## Tuning the density of Al2S3 (R-3c) through the biaxial strain in the (0001) plane

Calculations with SIESTA 5.4.2, using PBE, are employed to determine the biaxial strain in the (0001) plane at which the density of Al2S3 (R-3c) equals 2.86 g/cm³ to within 0.01 g/cm³. Calculations are, however, available only at -3, -1.5, 0, +1.5 and +3 %, so the answer must be drawn from these settings alone.

Starting at -3 %, one obtains 2.93 g/cm³.
It is known that stretching a crystal usually lowers its density. As the result obtained so far is too high, the search moves accordingly to 0 %, where the value is 2.80 g/cm³.
On a linear estimate, the target should be met at approximately -1.4 %. The closest setting on offer is -1.5 %, and there the result is 2.86 g/cm³.
This falls within the tolerance, and the search concludes after three runs.

The runs described above are listed in the table below, in the order in which they were carried out.

| strain (%) | density (g/cm³) |
|---|---|
| -3 | 2.93 |
| 0 | 2.80 |
| -1.5 | 2.86 |